Among 14 crystals of space group I4/mmm, one with a density of 10.591 g/cm³ within 0.400 g/cm³ is sought. Each candidate is calculated separately using r2SCAN in the unnamed plane-wave code. For all candidates the mean atomic mass is known in advance. The values are:

```
candidate   mean atomic mass (u)
MnFeNi2Pt4                 126.1
TaAu2                      191.6
Ir2Si2Ge                   102.6
Lu3InN4                     87.0
LaAu2Si2                   117.8
Sc3InN4                     38.2
CaS2                        34.7
Ag8Au                      117.8
MgIn3                       92.2
Cu2Pt2TeS3                  92.6
ZrTi3N4                     36.4
MgZn4O5                     36.6
Ba2HfS4                     83.1
TaNb2W5                    160.7
```

Among crystals of space group I4/mmm, a higher mean atomic mass has mostly gone together with a higher density in earlier results, and the choice was made accordingly.

The search begins with Ba2HfS4, which gives 4.994 g/cm³.

Because the result is too low, TaNb2W5 is calculated next, as its mean atomic mass of 160.7 u is higher. It gives 16.134 g/cm³.

A straight line through the last two results puts the target at a mean atomic mass of about 122.1 u. Of the crystals left, MnFeNi2Pt4 comes nearest, at 126.1 u, and gives 15.308 g/cm³.

Too high a value calls for a lower mean atomic mass. The next candidate, MgIn3 with 92.2 u, gives 6.293 g/cm³.

From the last two results, a linear estimate gives roughly 108.4 u for the mean atomic mass. The candidate left that comes nearest is Ir2Si2Ge (102.6 u). It gives 10.656 g/cm³.

With this result the search is complete: this crystal is the one required.